**The minimum optical phonon frequency of La2TeO2 (I4/mmm) as a function of biaxial strain in the (001) plane**

This section follows a search for the biaxial strain in the (001) plane at which the minimum optical phonon frequency of La2TeO2 (I4/mmm) equals 59 cm⁻¹ within 1 cm⁻¹, using PBEsol in VASP 6.6.1. Runs exist for 0, +1.5, +3 and +4.5 % and for no other settings, so the question has to be answered on this grid.

Our first run is at +1.5 %. It gives 70 cm⁻¹. Too high, then. To learn which way to go, a second run is made at +4.5 %, and it gives 58 cm⁻¹. This agrees with the target within the tolerance, which concludes the search. Interpolating between the calculated points gives about +4.25 % as the setting for exactly 59 cm⁻¹.